### Choosing the pressure that gives AlSb (zinc blende) a target Grüneisen parameter

The Grüneisen parameter of AlSb (zinc blende) is to be brought to 0.191, within 0.030, by choosing the pressure. Calculations use PET-OMAD-S in UPET. Only the settings 0, 2, 4 and 6 GPa are available for calculation.

The first run, at 0 GPa, gives 0.274. At the starting setting, which lies at one end of the range, the value came out too high. All remaining candidates lie on one side of this setting. Of these, 2 GPa was run next. Its result is 0.189. The target is met within the tolerance. The search ends with this run.